Here we search 12 crystals of three elements for an effective electron mass of 0.321 mₑ, allowing 0.010 mₑ either way. Every calculation is a PBEsol+D3 run in GPAW, made for one candidate before moving on.

From earlier calculations, the minimum direct gap of each candidate is already known, as listed below.

```
candidate	structure	minimum direct gap (eV)
Al3SbAs2	P3m1	0.773
Mg2AsI	R3m	0.749
Al3AsP2	P3m1	2.388
Ga3AsP2	P3m1	1.218
In2SeS	R3m	0.496
Ga3InSe4	P3m1	0.516
CsNa2As	Heusler	0.654
Al2PBr	R3m	0.764
BaClF	P4/nmm	5.201
GaIn3H12	R-3m	1.828
AlInAs2	P-4m2	0.765
AlGa3P4	P3m1	1.470
```

For crystals of three elements, earlier results indicate that the effective electron mass is mostly larger where the minimum direct gap is larger. We let this steer the search.

Starting with AlGa3P4, the calculation gives 0.289 mₑ. That is too low, so we turn to a crystal with a larger minimum direct gap: GaIn3H12, whose minimum direct gap is 1.828 eV. It gives 0.265 mₑ. The result for GaIn3H12 moved away from the target, against the rule of thumb, so the minimum direct gap is not all that counts. The search goes on. To bring the value up, we move to Al3AsP2, whose minimum direct gap of 2.388 eV is larger. Its result is 0.316 mₑ. That matches the target of 0.321 mₑ, so this crystal is the one sought.